We want to know at which share of Pb replaced by Hg the volume per atom of PbF2 (fluorite) comes to 14.168 Å³, allowing 0.100 Å³ either way. PBEsol calculations in VASP will tell us. In this exercise, calculations are limited to 0, 25, 50, 75 and 100 %.

Our first run is at 50 %. The result is 15.517 Å³. The value lies above the target, and one run alone does not show the direction. So we also calculate at 25 % and get 16.255 Å³. From a straight line through the last two points, the target should lie near 96 %. The closest setting we can use is 100 %, and there the result is 14.236 Å³. We are within the tolerance now, so the search stops here after three runs.